A search over crystals that contain iodine for a chosen refractive index

We search 17 crystals that contain iodine for a refractive index of 1.74, allowing a deviation of 0.04. The calculations, one candidate at a time, use PBEsol in VASP. Earlier calculations already give the minimum direct gap for each candidate, as listed in the following table.

```json
[
  {"candidate": "CsRbICl (P4mm)", "minimum direct gap (eV)": 4.101},
  {"candidate": "MgScS2I (I-4m2)", "minimum direct gap (eV)": 2.132},
  {"candidate": "Ca2SbI (R-3m)", "minimum direct gap (eV)": 1.432},
  {"candidate": "KI (rock salt)", "minimum direct gap (eV)": 3.860},
  {"candidate": "Cs3RbI4 (Im-3m)", "minimum direct gap (eV)": 3.500},
  {"candidate": "NaAgIBr (R3m)", "minimum direct gap (eV)": 1.903},
  {"candidate": "NaIO3 (P2_13)", "minimum direct gap (eV)": 3.797},
  {"candidate": "Cs2IBr (Heusler)", "minimum direct gap (eV)": 4.128},
  {"candidate": "Cs2HfI6 (Fm-3m)", "minimum direct gap (eV)": 2.038},
  {"candidate": "NaI (CsCl type)", "minimum direct gap (eV)": 2.645},
  {"candidate": "Cd2P3I (C2/c)", "minimum direct gap (eV)": 1.464},
  {"candidate": "Rb2IBr (P4/mmm)", "minimum direct gap (eV)": 3.913},
  {"candidate": "TlI (CsCl type)", "minimum direct gap (eV)": 1.764},
  {"candidate": "LaIO (P4/nmm)", "minimum direct gap (eV)": 3.217},
  {"candidate": "Na2HgI4 (P-42m)", "minimum direct gap (eV)": 1.939},
  {"candidate": "LiI (CsCl type)", "minimum direct gap (eV)": 2.155},
  {"candidate": "Na2AgI3 (P-3m1)", "minimum direct gap (eV)": 2.355}
]
```

The choice of candidates is guided by earlier results for crystals that contain iodine, in which a larger minimum direct gap mostly comes with a lower refractive index.

Our first choice is CsRbICl. Its refractive index is 1.61. That falls short of the target, so we move to KI, which has a smaller minimum direct gap of 3.860 eV. The calculation gives 1.72. This matches the target of 1.74, so the search stops after two runs.